We're looking through 11 crystals of space group Cm that contain sulfur for a maximum zone-centre phonon frequency without LO shift of 291.11 cm⁻¹, with a tolerance of 7.00 cm⁻¹. The maximum zone-centre phonon frequency without LO shift of each candidate is calculated with MACE-MPA-0+D3(BJ) in MACE 0.3.16 as we go. We can write down the bulk modulus for each candidate, since earlier calculations already give it:

| candidate | bulk modulus (GPa) |
|---|---|
| Mo4SeS7 | 81.97 |
| Hf3Se2S4 | 38.77 |
| W2Mo2SeS7 | 70.93 |
| Mo3SeS5 | 75.40 |
| MgCd2HgS4 | 57.43 |
| Sn3Se4S2 | 29.84 |
| Sn3Se5S | 28.01 |
| AlGa2InS6 | 72.51 |
| W2MoSe2S4 | 72.30 |
| Mo3Te2Se3S | 50.38 |
| Sn4Se5S3 | 30.76 |

Because earlier results for crystals of space group Cm that contain sulfur show a higher bulk modulus mostly paired with a higher maximum zone-centre phonon frequency without LO shift, the bulk modulus guides which candidate to try. The first candidate is Mo3Te2Se3S, and it gives 369.61 cm⁻¹. The result exceeds the target, and the search turns to a lower bulk modulus. The choice is Sn3Se4S2, at 29.84 GPa, which yields 290.50 cm⁻¹. So the search is over, since this crystal is the one being looked for.